At which shear strain between [001] and [100] does the minimum direct gap of CaH2 (Pnma) come to 3.67 eV, within 0.01 eV? Calculations with PBE in the unnamed plane-wave code answer this. The data set covers 0, +2.25, +4.5 and +6.75 % and no intermediate settings.

At +6.75 %, the starting run gives 3.63 eV.

With the first run at an extreme setting and a result below the target, there is no room to go further out. The search continues with +4.5 % and obtains 3.68 eV.

That result is close enough to 3.67 eV, and the search stops after two runs.